The density of ReW2O9 (P-3m1) was to be brought to 7.109 g/cm³, within 0.007 g/cm³, by choosing the biaxial strain in the (0001) plane. Each run used PET-MAD-S 1.6 in UPET 0.3.1. Runs were possible only at 0, +0.8, +1.6 and +2.4 %.

Run 1 was made at +1.6 % and gave 7.060 g/cm³. It is known that stretching a crystal usually lowers its density. Because the current value was too low, 0 % was chosen next. It gave 7.155 g/cm³. A straight line through the last two runs reached the target at about +0.77 %. The nearest available setting, +0.8 %, gave 7.107 g/cm³. The tolerance was met at this point, and the search for 7.109 g/cm³ was complete.